# SiGe (Imm2): finding the biaxial strain in the (001) plane that gives the wanted maximum zone-centre phonon frequency without LO shift

Goal: a maximum zone-centre phonon frequency without LO shift of 392.56 cm⁻¹ for SiGe (Imm2), within 0.90 cm⁻¹, by adjusting the biaxial strain in the (001) plane. Calculations: SevenNet-0, SevenNet 0.13.0. Runs are possible at -2, -1, 0, +1 and +2 % and at no other settings.

I started at 0 %, which gives 387.32 cm⁻¹. Too low so far. With only one point the direction is unclear, so the second run is at +2 %, giving 380.50 cm⁻¹. Drawing a straight line through the last two results puts the target near -1.5 %. So next is -2 %, giving 398.39 cm⁻¹. The linear estimate from the last two points is about -0.7 %. I ran the closest available setting, -1 %, and got 392.47 cm⁻¹. This meets the target of 392.56 cm⁻¹ within the tolerance, and I stopped after four runs.